The goal is an effective electron mass of 0.139 mₑ, within 0.008 mₑ. There are 10 crystals of space group P3m1 to choose from, and each is calculated with LDA in SIESTA 5.4.2 only when needed.

Before starting, look at the minimum direct gap of the candidates, which earlier calculations provide:

```
candidate   minimum direct gap (eV)
NaLi5P2                       1.821
LiInS2                        0.611
LiAlS2                        1.540
LiGaS2                        0.645
ZnCdHgS3                      0.625
Al6SbAs5                      0.850
Mg5Hg3SeS7                    0.751
Zn2CdS3                       1.613
Zn4Te2SeS                     0.475
GaInS2                        0.977
```

For crystals of space group P3m1, the minimum direct gap and the effective electron mass mostly rise together in earlier results, with a larger minimum direct gap going with a larger effective electron mass. The choice below follows this.

1. The search begins with NaLi5P2, whose effective electron mass is 0.331 mₑ.
2. The result is too high, so the search moves to a smaller minimum direct gap. For Mg5Hg3SeS7, with 0.751 eV, the value is 0.137 mₑ.

Here the search ends, since this is the crystal we wanted.